Search over pressure for a target mean nearest-neighbour distance in TiSi2GeO8 (P3m1)

Goal: find the pressure at which the mean nearest-neighbour distance of TiSi2GeO8 (P3m1) reaches 1.6360 Å, within 0.0030 Å. Calculations with rigid-ion Morse in LAMMPS are used to answer this. Only 0, 5, 10, 15 and 20 GPa are available as settings for the runs.

At 10 GPa, the first calculation returns 1.6188 Å. Result too low at this point. It is known that pressure usually brings the atoms closer together. Following that, 0 GPa was tried and gave 1.6555 Å. Drawing a straight line through the two latest results puts the target at about 5.3 GPa, so 5 GPa is used as the nearest available setting. Result: 1.6358 Å. Close enough to 1.6360 Å. Done after three runs.